**Setting the mean nearest-neighbour distance of Bi2Sb4Te7Se2 (single layer) by adjusting the share of Sb replaced by As**

To find the share of Sb replaced by As at which the mean nearest-neighbour distance of Bi2Sb4Te7Se2 (single layer) comes to 2.91 Å (within 0.01 Å), I ran PBE calculations in the unnamed plane-wave code. Runs were only possible at 0, 25, 50, 75 and 100 %, so the answer is limited to those points.

First try: 100 %, which gives 2.84 Å. With the first run at the end of the range already too low, the search could only move one way. Running 50 % gave 2.91 Å. With that, the target is met within tolerance and no further runs are needed.